The task here is to find the biaxial strain in the (110) plane that brings the in-plane stress of GeO2 (P4_12_12) to -0.40 GPa, with a tolerance of 0.07 GPa. The answer comes from calculations with PBE+D3(BJ) using CP2K. Calculations are available only at the following settings: -1.6, -0.8, +0.8 and +1.6 %.

We start at +1.6 % and obtain 0.66 GPa. The value so far is too high. Since more stretching needs more tensile stress, the next setting should lie on the side this indicates, so we try -0.8 %. It gives -0.38 GPa. With this, the target of -0.40 GPa is met within the tolerance, and the search is complete.